This section determines the strain along [001] under uniaxial stress at which Pb2SeS (P4/mmm) has a transverse strain of −0.093 %, within 0.020 %, using PBEsol in ABINIT 10.8.3. For this search, the permitted settings are -2, -1, +1 and +2 % and no others.

At +2 %, the first run gives −0.183 %. It is known that a crystal that is stretched in one direction usually shrinks across it. As the current value is too low, the next setting is −1 %, and it gives 0.097 %. The last two runs, joined by a straight line, point to about +1.0 %. Taking the nearest setting, +1 %, gives −0.094 %. That is close enough to −0.093 %, so the search stops after three runs.